For NaBiS2 (R-3m), the question is which biaxial strain in the (0001) plane gives a volume per atom of 24.12 Å³, to within 0.02 Å³. It is answered with PBE calculations in GPAW. No settings other than -1.5, -1, -0.5 and 0 % are available for calculation.

The first run, at -1.5 %, gives 23.97 Å³.

Because stretching a crystal usually gives it more volume, a value that is too low points towards -1 %. That setting yields 24.12 Å³. This is within the tolerance, so the search ends.